# Screening crystals of space group Pm-3m for a wanted band gap

Goal: find, among 12 crystals of space group Pm-3m, a crystal whose band gap is 2.110 eV give or take 0.200 eV. Method: HSE06, code: VASP, one crystal per run. The crystal structures were relaxed beforehand with PBEsol, not with the method used for these values. The table below lists the mean atomic mass of each candidate, which is already known.

```
candidate,mean atomic mass (u)
Ga3AlN4,36.52
Ti3AlN,36.92
Na3LiCl4,27.21
Mg3H3N,12.85
Sc3PbB,70.58
Sc3SnB,52.88
Sn3PbTe4,134.22
MgZn3O4,35.56
Ba3BiN,127.00
ZrHf3N4,85.34
Na3AuO,56.39
Na8SeS3,29.92
```

For crystals of space group Pm-3m, earlier results show a band gap that is mostly smaller where the mean atomic mass is higher. We let this guide which candidate to try. First up is Sc3PbB, with a result of 0.000 eV. Too low. The next candidate is MgZn3O4, with a lower mean atomic mass of 35.56 u, and it gives 2.972 eV. Fitting a straight line to the last two results gives an estimated mean atomic mass of 45.72 u. Sc3SnB, at 52.88 u, is the best match left. It yields 0.000 eV. A linear estimate from the last two results points to a mean atomic mass of about 40.58 u. The closest remaining candidate is Ti3AlN, at 36.92 u. It gives 0.000 eV. Since we fell short, we look for a lower mean atomic mass. Ga3AlN4, at 36.52 u, gives 2.221 eV. The result lies within the tolerance, so this crystal is the one we wanted.